Aim: among 15 crystals of three elements, find one with a band gap of 3.39 eV, within 0.20 eV. Candidates are calculated one by one with PBEsol in VASP.

The volume per atom of every candidate is already known from earlier calculations. The values are these.

```
candidate         structure  volume per atom (Å³)
KMgF3                  R-3m                 12.66
H4NF                 P6_3mc                  9.89
KB3H8                  Cmcm                  9.49
CdGeAs2               P-4m2                 25.24
K4InP2                 R-3m                 36.37
GeSb2Te4                R3m                 29.90
In3HSe                Pm-3m                 21.71
GaIn3N4                P3m1                 14.45
AlGa3P4                  P1                 20.21
LaAgS2                   Cc                 25.02
Ti2TeSe               P-3m1                 18.88
Mg3PN                 Pm-3m                 14.30
SrZrO3     cubic perovskite                 14.11
ScAl3N4                  P1                 11.21
NaSrCl3              Pna2_1                 26.51
```

For crystals of three elements, earlier results link a larger volume per atom with a smaller band gap in most cases. That trend steers the choice of candidate.

The first candidate is KB3H8, with a band gap of 5.47 eV. Since the value is too high, GaIn3N4 is chosen for its larger volume per atom of 14.45 Å³. Its result is 0.00 eV. Joining the last two points with a straight line gives a volume per atom near 11.38 Å³. ScAl3N4, with 11.21 Å³, is nearest among the rest and gives 3.38 eV. Having found the crystal that meets the target, the search stops after three runs.